We want the strain along [111] under uniaxial stress at which LiAl (Fd-3m) has a transverse strain of 0.299 %, to within 0.030 %, and we find it with PW91 calculations in VASP. The possible settings are -3, -1.5, +1.5 and +3 %. Runs at other values are not an option.

At +1.5 %, the first calculation comes out at -0.164 %. With the current value too low, we can use a simple physical fact. A crystal that is stretched in one direction usually shrinks across it. Following this, the search moves to -1.5 % and obtains 0.166 %.

A linear estimate from the last two runs points to about -2.7 %. The nearest setting we can use is -3 %, and it gives 0.291 %. This meets the target of 0.299 % within the tolerance, so no further runs are needed. In all, the search took three runs.

Here is the full list of runs, set out in the order in which they were made.

| strain (%) | transverse strain (%) |
|---|---|
| 1.5 | -0.164 |
| -1.5 | 0.166 |
| -3 | 0.291 |